How strain along [111] under uniaxial stress controls the mean nearest-neighbour distance of MgO (rock salt)

At what strain along [111] under uniaxial stress does the mean nearest-neighbour distance of MgO (rock salt) reach 2.119 Å, within 0.001 Å? Calculations with PBEsol in VASP 6.6.1 answer this. We may pick from 0, +1, +2 and +3 %. No other setting can be run.

The search begins at 0 %, with a result of 2.105 Å. Our value is too low. Because stretching a crystal usually moves its atoms apart, the search moves toward +1 %. That run gives 2.110 Å. A straight line through the last two runs reaches the target near +2.8 %. The closest available setting is +3 %. It gives 2.121 Å. Between +1 % and +3 % the target is crossed. So the next run is at +2 %. It gives 2.115 Å. So no available setting works. The neighbours +2 % and +3 % bracket 2.119 Å, but both results fall outside the tolerance. +3 % is closest, with 2.121 Å. A straight line through the two results meets the target at roughly +2.7 %.